For BiSbSe3 (single layer), the biaxial strain in its plane giving a minimum direct gap of 0.958 eV, within 0.007 eV, was sought. The runs used PBEsol in GPAW 26.7.0. Runs were available for -2, -1, 0, +1 and +2 %, and only for these.

The run at 0 % came first and yielded 1.012 eV. Too high so far. The direction could not be told from one run, so a run at -2 % was added, which gave 1.077 eV. Taking a straight line through the previous two runs, the target lay at about +1.7 %. +2 % was the nearest setting available and gave 0.945 eV. Since the results at 0 % and +2 % bracketed the target, the next run was at +1 %, which lies between them. The result was 0.979 eV. For the target of 0.958 eV, the search stopped at the neighbouring settings +1 % and +2 %, whose results lay on opposite sides of it and outside the tolerance. Of these, +2 % came closer, with 0.945 eV. A straight-line estimate between the two gave about +1.6 %.